Finding a given minimum direct gap among crystals of two elements

Which of 12 crystals of two elements comes to a minimum direct gap of 7.72 eV, give or take 0.20 eV? To find out, r2SCAN+D3(BJ) calculations in the unnamed plane-wave code are run for one candidate at a time.

What is known beforehand is the mean atomic mass of each candidate, as given below.

```
candidate	structure	mean atomic mass (u)
HfO2	Pca2_1	70.16
ZnS	zinc blende	48.72
SiO2	P6_222	20.03
GeO2	CdI2 type	34.88
CO2	P4_12_12	14.67
Al2O3	R-3c	20.39
ZrO2	I4_1/amd	41.07
HgSe	P3_221	139.78
AsSe2	C2	77.62
NbF5	I4/m	31.32
SrO2	Cmcm	39.87
SnO	Cmce	67.35
```

Among crystals of two elements, a higher mean atomic mass has generally gone together with a smaller minimum direct gap in earlier results, which helps to decide which candidate to try.

The search opens with NbF5, for which the result is 5.05 eV. As the result is too low, the search moves to a lower mean atomic mass and takes CO2 (14.67 u), which comes out at 7.70 eV. The value is close enough to the target of 7.72 eV, so the search ends with this crystal.